# A worked example: setting the density of TiVMoN3 (Imm2) through the pressure

This section shows how the pressure needed for a density of 7.222 g/cm³ in TiVMoN3 (Imm2) can be found by calculation. We accept a deviation of 0.009 g/cm³ and use PBEsol in VASP. The calculations can be carried out only at the following settings: 0, 3, 6 and 9 GPa.

We begin at 9 GPa and obtain 7.283 g/cm³.

The current value is too high. From physics we expect the following: pressure raises the density. Following this, we continue with 6 GPa and obtain 7.223 g/cm³.

Since this value is close enough to the target of 7.222 g/cm³, the search is complete. It took two runs.